Target: volume per atom of AlSiCN (P3m1) equal to 10.953 Å³, tolerance 0.100 Å³. Variable: share of Al replaced by In. Method: PBE0. Program: VASP. Runs are available only at the following settings: 0, 33.3, 66.7 and 100 %.

Run 1, at 100 %: 12.503 Å³.

Run 1 was made at an extreme setting, and its result was too high. The search therefore continues on one side only, with 33.3 %. Result: 10.982 Å³. The result agrees with the target of 10.953 Å³ within the tolerance. The search is complete after two runs.